Screening crystals that contain aluminium for a target effective electron mass

One candidate at a time, PBE calculations in Quantum ESPRESSO give the effective electron mass of 13 crystals that contain aluminium, until one reaches 0.175 mₑ within 0.010 mₑ. Earlier calculations give the band gap of each candidate, listed below.

| candidate | structure | band gap (eV) |
|---|---|---|
| Al2GaAsN2 | P2_1 | 1.99 |
| Al3InN4 | P3m1 | 1.32 |
| Al2HgTe4 | I-4 | 1.08 |
| Y3AlO6 | R3 | 4.62 |
| AlGaIn2Cd2O8 | C2/m | 1.19 |
| GaAlN2 | P-4m2 | 2.65 |
| ScAlIn2N4 | Cm | 1.23 |
| Al5As4P | R3m | 1.43 |
| AlGa2In3AsP5 | P1 | 0.69 |
| Al4In3As2P5 | Cm | 1.14 |
| YAl3O6 | R3 | 4.95 |
| MgAl4CdO8 | F-43m | 3.49 |
| Al2O3 | Pnnm | 3.39 |

Earlier results for crystals that contain aluminium show that those with a larger band gap mostly have a larger effective electron mass. The search uses this to choose the next candidate.

For GaAlN2, the first candidate, the result is 0.238 mₑ.

The result lies above the target. Next is Al2GaAsN2, whose band gap of 1.99 eV is smaller, and the calculation gives 0.181 mₑ.

This crystal meets the target of 0.175 mₑ, found after two runs.